We search for the strain along [100] under uniaxial stress that brings the volume per atom of Si2GeSnO8 (Immm) to 9.200 Å³ within 0.007 Å³, using r2SCAN in VASP. Runs are available at -2, -1, 0, +1 and +2 % and at no other setting.

A first calculation at 0 % gives 9.234 Å³. It is known that stretching a crystal usually gives it more volume. As the present result is too high, the search continues with -2 % and finds 9.166 Å³. The linear estimate from the last two runs points to about -1.0 %, so we run at -1 %, the closest available setting. It yields 9.200 Å³. With this the search reaches 9.200 Å³ within the tolerance and stops.